### Which of the crystals that contain gallium meets a target band gap

This search looks for a band gap of 0.956 eV, within 0.100 eV, among 9 crystals that contain gallium, calculating one candidate at a time with HSEsol in the unnamed code. The crystal structures were relaxed beforehand with PBEsol.

The table lists the known mean atomic mass of each candidate.

| candidate | structure | mean atomic mass (u) |
|---|---|---|
| AlGa2Sb3 | P3m1 | 88.62 |
| GaInO3 | Cm | 46.51 |
| Al2GaIn2P5 | R3m | 50.82 |
| AlGa2In3N6 | P31m | 49.58 |
| GaBi | zinc blende | 139.35 |
| InGaZnO4 | R3m | 44.85 |
| Sc4AlGaIn4N10 | Pm | 43.79 |
| VGaCu2Se4 | I-4 | 70.46 |
| GaInBiAs | R3m | 117.11 |

Among crystals that contain gallium, earlier results link a higher mean atomic mass to a smaller band gap in most cases. The search uses this.

For GaInBiAs, the first candidate, the band gap comes out as 0.000 eV.

Below the target. Next is AlGa2Sb3, whose mean atomic mass is lower at 88.62 u, giving 0.838 eV.

This is too low, so the next candidate has a lower mean atomic mass: VGaCu2Se4, at 70.46 u. It gives 1.688 eV.

After three runs, the search stops without a result. The results and the search rule place the wanted mean atomic mass between 70.46 u and 88.62 u. None of the untried candidates lies in this interval. The nearest value came from AlGa2Sb3: 0.838 eV.